Locating a specified effective electron mass among crystals that contain nitrogen

Which of 11 crystals that contain nitrogen has an effective electron mass of 0.72 mₑ within 0.02 mₑ? Candidates are calculated one at a time with r2SCAN in the unnamed code. Candidate band gaps from earlier calculations are tabulated below.

| candidate | band gap (eV) |
|---|---|
| MgScGaSnN4 (Pm) | 1.67 |
| ThBrN (P4/nmm) | 3.01 |
| CuSeCN (R3m) | 2.16 |
| ScAl6InN8 (Cm) | 3.02 |
| Si3GeSeN4O (P1) | 4.20 |
| Al5As2P2N (R3m) | 0.42 |
| YScAlN3 (Cc) | 2.62 |
| SiBPN4 (R3) | 4.79 |
| Zr2As3S12N (Pm) | 1.07 |
| Sc3Al3GaIn4BN12 (P3) | 1.69 |
| YSc5In2N8 (R3m) | 1.01 |

Among crystals that contain nitrogen, band gap and effective electron mass mostly rise together in earlier results: a larger band gap goes with a larger effective electron mass. The search uses this.

Starting with YSc5In2N8, the calculated effective electron mass is 0.49 mₑ.

To raise the value, a crystal with a larger band gap is taken: Sc3Al3GaIn4BN12, at 1.69 eV. Its result is 0.22 mₑ.

Contrary to expectation, the result for Sc3Al3GaIn4BN12 moved away from the target. This shows that the band gap does not account for everything. The search continues from here. Since the value falls short of the target, ScAl6InN8 is chosen next for its larger band gap of 3.02 eV. Result: 0.35 mₑ.

Since the value falls short of the target, Si3GeSeN4O is chosen next for its larger band gap of 4.20 eV. Result: 0.71 mₑ.

The target of 0.72 mₑ is met by this crystal, and the search stops here.